Target Debye temperature in crystals of four elements

Which of 15 crystals of four elements has a Debye temperature within 20.00 K of 238.75 K? Candidates are calculated one by one with SevenNet-0+D3(BJ) in SevenNet 0.13.0.

For each candidate, the mean atomic mass is available in advance:

| candidate | mean atomic mass (u) |
|---|---|
| Ba2Hf2S3O3 (Fmmm) | 77.58 |
| Lu2AlGaO6 (Cm) | 54.26 |
| MgZnCd2Se4 (P3m1) | 78.80 |
| MgZnSi2O6 (R3) | 24.18 |
| In4SiGe3O14 (R-3m) | 42.24 |
| Ga2InBiO6 (P-3m1) | 55.92 |
| Li3PSe2S2 (Fmm2) | 34.23 |
| Cd2HgSeS2 (Imm2) | 94.75 |
| Zn4SiSnO8 (F-43m) | 38.31 |
| YScGaN3 (P3m1) | 40.93 |
| LiTa2AuO6 (R3) | 66.18 |
| Bi4BrCl3O4 (Amm2) | 90.51 |
| Al2GaInS6 (R3) | 43.09 |
| Ca4SbAsO (I4mm) | 53.28 |
| KNa4AuSb2 (R-3m) | 71.44 |

The candidates are crystals of four elements. For such crystals of four elements, earlier results link a higher mean atomic mass with a lower Debye temperature in most cases. The choice relies on this link.

For the first candidate, Al2GaInS6, the Debye temperature comes out as 372.42 K.

Since the value is above the target, a crystal with a higher mean atomic mass is chosen next. This is Lu2AlGaO6 (54.26 u), which gives 408.76 K.

Contrary to the expected trend, Lu2AlGaO6 moved the value away from the target. The mean atomic mass is therefore not the only factor, and the search goes on. To bring the value down, Ba2Hf2S3O3 is calculated next, with a higher mean atomic mass of 77.58 u. It yields 373.60 K.

The result is too high, so the next candidate has a higher mean atomic mass: Cd2HgSeS2, at 94.75 u. It gives 146.32 K.

Joining the two most recent results by a straight line indicates a mean atomic mass of about 87.77 u. Among those left, Bi4BrCl3O4 (90.51 u) lies nearest and gives 221.53 K.

The result matches the target of 238.75 K within the tolerance, so this crystal is the one sought.